### Finding a wanted electron affinity among films with (100) faces that contain oxygen

Calculations with PW91 in GPAW 26.7.0 are run on 8 films with (100) faces that contain oxygen, one after the other, until one has an electron affinity of 4.1 eV within 0.2 eV. Relaxation of the structures was done earlier with PBE, not with the method used here. Earlier calculations give the band gap for each candidate. These values are listed below.

\begin{tabular}{lrrr}
\hline
candidate & crystal structure & film & band gap (eV) \\
\hline
HfO2(100) & P4\_2/nmc & 21.6 Å & 3.8 \\
AlBiO3(100) & C2/m & 11.8 Å & 2.5 \\
ZrO2(100) & P4\_2/nmc & 9.1 Å & 2.9 \\
MgCu2O3(100) & Pmmn & 8.1 Å & 0.2 \\
SnSiO4(100) & P-42\_1m & 9.1 Å & 1.9 \\
TiSiO4(100) & Cmmm & 15.7 Å & 0.9 \\
SiGeO4(100) & Cmmm & 9.2 Å & 2.3 \\
SnO2(100) & Pbcn & 4.8 Å & 1.2 \\
\hline
\end{tabular}

For films with (100) faces that contain oxygen, a larger band gap mostly goes with a smaller electron affinity. The choice of candidate follows this. First candidate: SnSiO4(100). Result: 5.6 eV. The result exceeds the target. We move to ZrO2(100), with a larger band gap of 2.9 eV, and get 2.3 eV. Too low. Next is SiGeO4(100), whose band gap is smaller at 2.3 eV. The result is 5.5 eV. Drawing a straight line through the last two results gives a band gap near 2.6 eV. Next is AlBiO3(100), with 2.5 eV. It gives 3.5 eV. Result: none found. The search rule and the data collected place the band gap of the wanted crystal between 2.3 eV and 2.5 eV. Every candidate not yet tried lies outside this range. The closest value was AlBiO3(100)'s, at 3.5 eV.